Finding the biaxial strain in the (0001) plane for a set strain normal to the plane in BeTe (wurtzite)

The task is to find the biaxial strain in the (0001) plane that brings the strain normal to the plane of BeTe (wurtzite) to -0.20 %, within 0.05 %. Each run uses PBE in ABINIT. Only the settings -1.5, -0.75, +0.75 and +1.5 % are available for this search.

The first run, at -1.5 %, gives 0.47 %. So far the result is too high, and a crystal that is stretched in a plane usually gets thinner across it. The next run therefore uses +0.75 % and yields -0.23 %. This lies within the tolerance, so the search stops here.